Control of the minimum direct gap of GaInO3 (Cm) by strain along [010] under uniaxial stress

PBE calculations with Quantum ESPRESSO 7.5 locate the strain along [010] under uniaxial stress giving GaInO3 (Cm) a minimum direct gap of 1.222 eV (tolerance 0.005 eV). Calculations are available only at -1, 0, +1 and +2 %.

At +2 %, the result is 1.135 eV. The opening run at an extreme setting came out too low, which leaves settings on one side only. At +1 %, the value is 1.166 eV.

The last two results, joined by a straight line, meet the target near -0.8 %. At -1 %, the closest available setting, the value is 1.225 eV. This meets the target of 1.222 eV within tolerance, ending the search after three runs.

All runs described above are listed below in the order performed.

| strain (%) | minimum direct gap (eV) |
|---|---|
| 2 | 1.135 |
| 1 | 1.166 |
| -1 | 1.225 |